Using PBE in GPAW, we searched for the strain along [0001] under uniaxial stress that brings the volume per atom of CdTe (wurtzite) to 35.645 Å³, with a tolerance of 0.010 Å³. The set of settings we were able to run comprises -1.5, -1, -0.5 and 0 % and nothing else.

A first run at 0 % yielded 35.890 Å³. The value obtained so far was too high, and since stretching a crystal usually gives it more volume, the search moved to -1 %, which gave 35.727 Å³. A straight line through the last two runs reaches the target at about -1.50 %. The nearest available setting is -1.5 %, and the run there gave 35.647 Å³. That is close enough to the target of 35.645 Å³, and no further runs were needed.